The question is which share of Hf replaced by Ti brings the lattice parameter c of Hf (hcp) to 4.82 Å, within 0.02 Å. Runs with PBEsol in VASP are used to find it. Each calculation must use one of the settings 0, 25, 50, 75 and 100 %. Settings outside this list are not available.

The initial setting is 75 %. It gives 4.69 Å. This value is too low. A single run does not show which way to go, so a second run is made at 25 %. It gives 4.89 Å. A linear estimate from the last two results points to about 42 %. The run at 50 %, the closest available setting, gives 4.81 Å. The result meets the target of 4.82 Å within the tolerance. No further run is needed, and the search ends after three runs.